Finding the share of In replaced by Al at which GaIn4P5 (R3m) has the desired band gap

At what share of In replaced by Al does the band gap of GaIn4P5 (R3m) reach 0.731 eV, within 0.060 eV? This is determined by calculations with r2SCAN+D3(BJ)-ATM in the unnamed plane-wave code. The structures used were those relaxed previously with PBE, a separate method. Runs may be made at 0, 25, 50, 87.5 and 100 %. No other settings are possible.

A first run is made at 100 %. It gives 1.872 eV. The first value, obtained at the extreme setting, exceeds the target. Only one side is left open, and the next run, with 50 %, gives 1.598 eV.

Going further in the same direction, to 0 %, gives 0.743 eV. The target is 0.731 eV, and this result falls within the tolerance. The search ends after three runs.

The table below records each run in the order performed.

```
share replaced (%)	band gap (eV)
100	1.872
50	1.598
0	0.743
```